**Finding the biaxial strain in the (001) plane at which MgO (rock salt) reaches a target volume per atom**

To find the biaxial strain in the (001) plane that brings the volume per atom of MgO (rock salt) to 9.63 Å³ (tolerance 0.02 Å³), we ran a series of rigid-ion Morse calculations in LAMMPS 22 Jul 2025. Within this study, runs can be made at 0, +0.8, +1.6 and +2.4 % and at no other setting.

We started at 0 %, which gives 9.53 Å³. At this stage the result was too low. It is known that stretching a crystal usually gives it more volume, so +0.8 % was chosen next, giving 9.63 Å³. This lies within the tolerance, and the search for 9.63 Å³ ended after two runs.